Which of the 9 crystals that contain germanium has a band gap of 0.8 eV? A result within 0.1 eV is accepted, and the band gap is obtained for each candidate separately from SCAN calculations in VASP. Prior to these calculations, each crystal structure was relaxed with PBEsol.

The following table gives the known mean atomic mass of every candidate.

| candidate | structure | mean atomic mass (u) |
|---|---|---|
| Si5Ge | Imm2 | 36 |
| Hf2GeN4 | Pm | 69 |
| Li2CoGeO4 | P2/m | 26 |
| Mg2TiGeO6 | R3 | 27 |
| GePbTeSe | R3m | 122 |
| TaSi3Ge2C2 | P3m1 | 54 |
| TiIrGe2 | Pmn2_1 | 96 |
| ZrGe3O8 | C222 | 36 |
| AuPtGe8 | C222 | 97 |

Earlier results for crystals that contain germanium show a tendency for a higher mean atomic mass to go with a smaller band gap, and this tendency guides the search.

1. The first candidate chosen is TiIrGe2. Its band gap is calculated as 0.0 eV.
2. As the result is too low, TaSi3Ge2C2 is taken next, its mean atomic mass of 54 u being lower. The calculation gives 0.0 eV.
3. Since the result falls short of the target, the next candidate should have a lower mean atomic mass. Si5Ge is chosen (36 u), and 0.8 eV is obtained.

This crystal meets the target within the tolerance, and no further candidates are examined after three runs.